## Which pressure gives TaPtIrW (Pmm2) the mean nearest-neighbour distance we want

The question here is at which pressure the mean nearest-neighbour distance of TaPtIrW (Pmm2) reaches 2.7543 Å, within 0.0020 Å. We answer it with SevenNet-0 calculations in SevenNet 0.13.0. The available settings are 0, 4, 8 and 12 GPa, and no others can be run.

We start at 4 GPa and get 2.7667 Å.

Given that pressure usually brings the atoms closer together, and with the last value too high, the search moves on to 8 GPa. That run gives 2.7541 Å. The target of 2.7543 Å is met within the tolerance, and the search ends here.